Among 9 crystals of space group I-4m2, we look for a maximum zone-centre phonon frequency without LO shift of 225.2 cm⁻¹, give or take 20.0 cm⁻¹. The candidates are calculated one after another using PBEsol in the unnamed code. For each candidate, the mean nearest-neighbour distance is known from earlier calculations and appears below.

| candidate | mean nearest-neighbour distance (Å) |
|---|---|
| CsRbCuBr4 | 2.7151 |
| YAl2InN4 | 2.0329 |
| GaIn2Sb2P | 2.6192 |
| LuScV2O8 | 1.7840 |
| TiTa2NbGe4 | 2.5768 |
| NbVC | 2.0237 |
| CaCoNiSi2 | 2.4174 |
| AlGa4P5 | 2.3574 |
| SiGe4 | 2.4286 |

Among crystals of space group I-4m2, a larger mean nearest-neighbour distance has mostly gone with a lower maximum zone-centre phonon frequency without LO shift in earlier results, which helps us decide what to try.

We start with YAl2InN4, whose maximum zone-centre phonon frequency without LO shift comes out as 666.6 cm⁻¹. Since the result is above the target, we pick a crystal with a larger mean nearest-neighbour distance, namely GaIn2Sb2P (2.6192 Å). It gives 284.3 cm⁻¹. The last two results, joined by a straight line, call for a mean nearest-neighbour distance of about 2.7098 Å. We take CsRbCuBr4, the nearest remaining match at 2.7151 Å, and get 232.1 cm⁻¹. That lies close enough to 225.2 cm⁻¹, so this is the crystal the search was meant to find.